## Ge3SnTe4 (Pmmm): the pressure required for a given mean nearest-neighbour distance

The question was at which pressure the mean nearest-neighbour distance of Ge3SnTe4 (Pmmm) reaches 2.9610 Å, within 0.0020 Å. It was answered by calculations with LDA in SIESTA 5.4.2. Calculations are restricted to the settings 0, 0.5, 1 and 2 GPa, and no others can be run.

A value of 2.9641 Å was obtained from the first run, at 0 GPa. So far the value is too high. The next setting, 0.5 GPa, was picked on the side indicated by the fact that pressure usually brings the atoms closer together, and it gave 2.9561 Å. The target of 2.9610 Å could not be met within the tolerance. It falls between the results for 0 GPa and 0.5 GPa, two neighbouring settings, and of these 0 GPa is closer, with 2.9641 Å. Interpolating linearly between the two results places the target at about 0.19 GPa.